A search over the share of N replaced by C for a target volume per atom of ZrN (rock salt)

Using Quantum ESPRESSO 7.5 at the PBE level, I search for the share of N replaced by C that brings the volume per atom of ZrN (rock salt) to 12.24 Å³, with a tolerance of 0.04 Å³. Only the settings 0, 25, 50, 75 and 100 % could be computed, so the answer has to be chosen from among them.

I begin at 25 %, where I find 12.34 Å³.

The value so far exceeds the target. To find the right direction, I make a second run at 0 % and find 12.12 Å³.

Neither 0 % nor 25 % reaches 12.24 Å³ within the tolerance, although these neighbouring settings enclose it. I therefore report 25 %, whose result of 12.34 Å³ is the closest. From a linear interpolation between the two results, the target would be met at about 14 %.